At which thickness of a film with (110) faces does the band gap of GaAs (zinc blende) reach 1.04 eV, within 0.03 eV? Calculations with rSCAN in GPAW answer this. The structures used here were relaxed with PBE before these calculations were made. Only the values 4.1, 10.2, 16.3 and 22.4 Å can be sampled in the calculations.

A first run at 22.4 Å yields 0.91 eV. Run one used the outermost setting, and the value came out too low. The remaining settings are all on one side. The search moved to 16.3 Å. This run gave 1.04 eV. This is within the tolerance of the target. The search ends here.